**The biaxial strain in its plane at which TiSeS (single layer) reaches the wanted minimum optical phonon frequency**

In this part we want to find the biaxial strain in its plane at which the minimum optical phonon frequency of TiSeS (single layer) reaches 46.5 cm⁻¹, within 2.0 cm⁻¹. To answer this we ran calculations with PET-OMat-S in UPET 0.3.1. The runs were limited to 0, +1, +2 and +3 %, so no other settings were available to us.

The first run, at 0 %, gives 74.2 cm⁻¹. The value from the first run, at the extreme setting, was too high. With only one direction left to go, we moved on to +1 %. This run gave 61.7 cm⁻¹. The linear estimate from the last two runs is about +2.2 %. We used +2 %, the nearest available setting, which gives 46.4 cm⁻¹. That is within the tolerance, so the search stops here.

Below is a table of all the runs mentioned above, kept in the order in which they were run.

```
strain (%),min. optical phonon at Γ (cm⁻¹)
0,74.2
1,61.7
2,46.4
```